Finding the biaxial strain in its plane that gives PtO2 (single layer) a chosen maximum zone-centre phonon frequency without LO shift

Goal: a maximum zone-centre phonon frequency without LO shift of 517.2 cm⁻¹ for PtO2 (single layer), within 4.0 cm⁻¹, by choosing the biaxial strain in its plane. Method: MACE-MPA-0+D3(BJ), run in MACE. Only the settings -1.6, -0.8, 0, +0.8 and +1.6 % are open to us.

We begin at 0 %. The result is 529.3 cm⁻¹. This value is too high. One run does not show which way to go. So a second run is made at -1.6 %, and it gives 570.8 cm⁻¹. A linear estimate from the last two runs points to about +0.47 %. The closest setting we can use is +0.8 %. The result there is 509.5 cm⁻¹. The target, 517.2 cm⁻¹, falls between the results for 0 % and +0.8 %. These two settings are neighbours. Neither run comes within the tolerance. +0.8 % is closest, with 509.5 cm⁻¹. Linear interpolation puts the target at about +0.49 %.

The table lists every run described above, in the order in which it was made.

```
strain (%)  max. phonon at Γ, no LO shift (cm⁻¹)
0                                          529.3
-1.6                                       570.8
0.8                                        509.5
```